You wanted to know what biaxial strain in the (001) plane brings the volume per atom of Si2GeO6 (C2) to 13.260 Å³, give or take 0.010 Å³. I ran CHGNet 0.3.0+D3(BJ) calculations in the chgnet package to find out. I should mention that I'm limited to -0.5, 0, +0.5 and +1 %, and runs at any other setting aren't possible.

Starting at 0 %, I obtained 13.071 Å³. Because stretching a crystal usually gives it more volume, a value that is too low tells you which side of the range to search. I therefore went to +1 % and got 13.260 Å³. That falls within the tolerance, so no further runs were needed.